### Choice of pressure for a target lattice parameter c in Si4SnC5 (I-4m2)

We look for the pressure at which Si4SnC5 (I-4m2) has a lattice parameter c of 22.2572 Å, within 0.0300 Å. The runs use PET-OMat-S in UPET. Admissible settings: 0, 5, 10 and 15 GPa. No intermediate values can be computed.

A first calculation at 5 GPa returns 22.5138 Å. With the value too high, the next setting is chosen on the side indicated by physics: pressure usually shortens the lattice parameters. This gives 10 GPa, with the result 22.3450 Å. The last step went the right way but not far enough, so the next run is at 15 GPa, further on. It gives 22.1909 Å. The search ends without a match. The neighbouring settings 10 GPa and 15 GPa give results on either side of 22.2572 Å, and both lie outside the tolerance. The nearer of the two is 15 GPa (22.1909 Å). Linear interpolation places the target at about 12.8 GPa.